This study searches for the biaxial strain in the (110) plane that brings the volume per atom of GaAs (zinc blende) to 23.31 Å³, to within 0.04 Å³, using bond-order calculations in LAMMPS. Runs can be performed at -1, 0, +1 and +2 %, and at no settings in between.

Starting from 0 %, the first result is 22.71 Å³. At this point the result is too low. It is known that stretching a crystal usually gives it more volume. This points the search toward +1 %, where the value is 23.02 Å³. A straight line through the last two runs reaches the target at about +1.9 %. The nearest available setting is +2 %, which gives 23.32 Å³. The result lies within the tolerance, and the search is complete after three runs.